Candidates: 12 crystals that contain silicon. Wanted: an effective hole mass of 2.22 mₑ, allowing 0.08 mₑ. Each is calculated in turn with PBE in VASP 6.6.1. Previously calculated band gap per candidate:

```
candidate      structure  band gap (eV)
Hf2SiSnO8           Imm2           2.38
Si3GeC2S2O2           P1           2.32
Si7SnC8               Cm           1.61
Si5C3               C2/c           0.42
SiSnC2             I-42d           1.31
ZrSiGe2O6           Amm2           2.68
ZrHfSi4Sn2O16      P-4m2           2.60
Hf2Si4GeSnO16      P-4m2           1.44
ZrHf2SiO8             P2           3.71
HfTi2SiO8           C2/m           1.78
SiSnP2              P3m1           0.71
Si4SnC5            I-4m2           1.14
```

Past results for crystals that contain silicon: where the band gap is larger, the effective hole mass is mostly larger too. Choosing candidates on that basis.

The first crystal calculated is ZrHfSi4Sn2O16, giving 2.38 mₑ. Too high, so next a crystal with a smaller band gap: Si3GeC2S2O2 (band gap 2.32 eV), which gives 2.51 mₑ. The result for Si3GeC2S2O2 runs counter to the rule and away from the target, which shows the band gap is not all that matters. The search goes on. Since the last result is too high, tried HfTi2SiO8 (a smaller band gap, 1.78 eV) and got 2.50 mₑ. The value is too high, so the next pick has a smaller band gap. Hf2Si4GeSnO16, with 1.44 eV, gives 2.20 mₑ. Match found: this is the crystal that was looked for. Search closed.